I looked for the strain along [010] under uniaxial stress at which TiSi2O6 (C2) has a density of 2.482 g/cm³, allowing 0.005 g/cm³ either way, using PBEsol in ABINIT. Please keep in mind that the runs are restricted to 0, +1.2, +2.4 and +3.6 %.

The calculation at 0 %, the first of the series, gave 2.513 g/cm³. With the result too high, I relied on the fact that stretching a crystal usually lowers its density. That points towards +1.2 %, which gave 2.481 g/cm³. With this result the target is met within the tolerance, after two runs. If one interpolates between the runs, a value of exactly 2.482 g/cm³ corresponds to about +1.16 %.